Using r2SCAN in VASP 6.6.1, we calculate the work function of 11 films with (0001) faces one at a time until one reaches 5.03 eV, within 0.07 eV.

The table lists the mean nearest-neighbour distance of every candidate, taken from earlier calculations.

```
candidate,crystal structure,film,mean nearest-neighbour distance (Å)
Ru(0001),hcp,6.4 Å,2.579
TiNi3(0001),P6_3/mmc,18.5 Å,2.467
Ga2InAu2(0001),P6_3/mmc,19.3 Å,2.641
Zr(0001),P6/mmm,11.4 Å,2.990
WMo2(0001),CdI2 type,10.9 Å,2.600
BaPb3(0001),R-3m,14.2 Å,3.373
Ag(0001),P6_3/mmc,11.7 Å,2.895
B(0001),R-3m,4.2 Å,1.704
Ti3Sn(0001),P6_3/mmc,4.7 Å,2.767
WSn2(0001),P6_222,5.0 Å,2.756
LiZn3(0001),P6_3/mmc,6.4 Å,2.703
```

The choice follows a trend seen in earlier results for films with (0001) faces. Those with a larger mean nearest-neighbour distance mostly have a smaller work function.

The first candidate is WSn2(0001). It gives 4.45 eV. Too low. A smaller mean nearest-neighbour distance should help, so we try TiNi3(0001) (2.467 Å) and get 5.06 eV. So this is the crystal we want. The search takes two runs in total.